The task in this exercise is to find the pressure that brings the lattice parameter c of TaNbRu2 (I4/mmm) to 6.779 Å, to within 0.005 Å, using PBE as implemented in VASP. Calculations are available only at the following settings: 0, 2.5, 5, 7.5 and 10 GPa.

The first run, at 10 GPa, gives 6.734 Å. So far the result is too low. We know that pressure usually shortens the lattice parameters. Following that, the next run uses 7.5 GPa and yields 6.756 Å. Drawing a straight line through the last two points gives an estimate of about 4.9 GPa. We run the nearest setting, 5 GPa, and get 6.779 Å. With this result inside the tolerance, the search ends after three runs.